Calculations with PBEsol in GPAW are used to find the share of Br replaced by Cl at which CsSnBr3 (Pnma) has a band gap of 2.227 eV, to within 0.020 eV. Calculations are available for 0, 16.7, 58.3, 91.7 and 100 % only.

At 16.7 %, the first run yields 2.284 eV. With the value too high and only one run available, the direction is unknown. A second run is therefore made at 58.3 %, giving 2.728 eV. The direction was wrong, so the setting is changed to 0 %, on the opposite side. At 0 %, 2.233 eV is obtained. The target of 2.227 eV is met within the tolerance, and the search is stopped.